For MgTe (zinc blende), the share of Te replaced by Se is to be found at which the Grüneisen parameter equals 0.431 to within 0.008. The question is answered by calculations with PBEsol, using VASP 6.6.1. No settings other than 0, 25, 50, 75 and 100 % were considered in the calculations.

A first run is made at 25 %. It gives 0.412. As the value is too low and a single run gives no direction, a further run at 75 % is required. It gives 0.459.

A straight line through the last two runs reaches the target at about 45 %. The nearest available setting is 50 %, which gives 0.452. The closest result, 0.412, was obtained with 25 %, but it lies outside the tolerance, as does the result for the other neighbouring setting. Of the two settings, 25 % and 50 %, neither reaches 0.431, which lies between their results. Linear interpolation gives about 37 %.